Among 10 crystals of space group Pmn2_1 that contain sulfur, the aim was to find one whose longitudinal speed of sound is 5.4 km/s, give or take 0.1 km/s. Each candidate was calculated in turn with SevenNet-l3i5, using SevenNet. The candidates' volumes per atom, from calculations done earlier, are set out in this table:

```
candidate	volume per atom (Å³)
GaAgHg2S4	24.6
Mg2GaAgS4	22.6
FeTeS	17.0
Ca2Zr2SO5	14.9
PbSO4	15.8
La2SeSO	24.4
ZnAg2SiS4	21.4
Zr2SO3	12.3
Li2ZnSiS4	19.8
Zn2GaAgS4	21.2
```

For crystals of space group Pmn2_1 that contain sulfur, previous results suggest that where the volume per atom is larger, the longitudinal speed of sound is mostly lower. I let that guide the search.

The first candidate was Ca2Zr2SO5, with a longitudinal speed of sound of 6.8 km/s.

Too high, so I moved to a crystal with a larger volume per atom, namely Li2ZnSiS4 (19.8 Å³), which gave 5.2 km/s.

That is too low, so the next candidate had a smaller volume per atom: FeTeS, at 17.0 Å³. It gave 5.4 km/s.

So this is the crystal in question, and the search ended after three runs.